Search for a specified mean nearest-neighbour distance among crystals that contain lithium

This memo describes a search among 15 crystals that contain lithium for one with a mean nearest-neighbour distance of 2.0779 Å, within 0.0400 Å. Candidates are calculated one by one with WC in SIESTA.

Known values of the mean atomic mass for the candidates are as follows.

| candidate | structure | mean atomic mass (u) |
|---|---|---|
| LiAgF2 | Pmn2_1 | 38.20 |
| LiGa3In3Bi | P4mm | 96.19 |
| LiZn4Bi2P | P4/mmm | 89.67 |
| Li3N | P6_3/mmc | 8.71 |
| Li2InAg | F-43m | 59.14 |
| Cs2LiGaI6 | P4/mmm | 110.39 |
| LiAg | CsCl type | 57.41 |
| LiO | P-6m2 | 11.47 |
| LiScPd2 | P4/mmm | 66.18 |
| LiPd2Sb | Heusler | 85.39 |
| LiGa2Pd | Heusler | 63.20 |
| LiSbSeO | R3m | 55.92 |
| LiBeP | P4/nmm | 15.64 |
| Li2AuAsS4 | P-42m | 51.75 |
| KLiS | P4/nmm | 26.03 |

Among crystals that contain lithium, a higher mean atomic mass has in earlier results mostly gone with a larger mean nearest-neighbour distance. The choice of candidates is guided accordingly.

Starting with LiSbSeO, the calculation yields a mean nearest-neighbour distance of 2.5029 Å. The result lies above the target, so LiBeP is taken next because of its lower mean atomic mass of 15.64 u. It gives 2.3424 Å. Since the result exceeds the target, the next candidate should have a lower mean atomic mass. This is Li3N (8.71 u), which gives 2.0669 Å. The crystal sought has thus been found after three runs.